This section searches 10 sheets that contain oxygen for an effective electron mass of 0.491 mₑ, with a tolerance of 0.040 mₑ. Each candidate is calculated in turn with PBE+D3(BJ) using VASP.

The following table reports the minimum direct gap of each candidate from earlier calculations.

\begin{tabular}{lrr}
\hline
candidate & form & minimum direct gap (eV) \\
\hline
ZrHfO4 & 2 layers & 4.5 \\
TeO2 & single layer & 2.6 \\
SI2O6 & 2 layers & 2.1 \\
Ti2CO2 & 3 layers & 0.9 \\
Ta2BiPS4O4 & 2 layers & 2.1 \\
WMoO4 & single layer & 1.7 \\
NiO2 & 4 layers & 1.1 \\
ZnSn5O6 & single layer & 2.6 \\
GaInO2 & single layer & 1.5 \\
MgH2O2 & 5 layers & 3.4 \\
\hline
\end{tabular}

The choice of candidates is guided by earlier results for sheets that contain oxygen, in which a larger minimum direct gap mostly coincides with a larger effective electron mass. The search starts with NiO2, whose effective electron mass comes out as 0.829 mₑ. The result lies above the target. The search therefore moves to Ti2CO2, whose minimum direct gap is smaller at 0.9 eV, and obtains 0.475 mₑ. This crystal matches the target 0.491 mₑ, so the search stops here after two runs.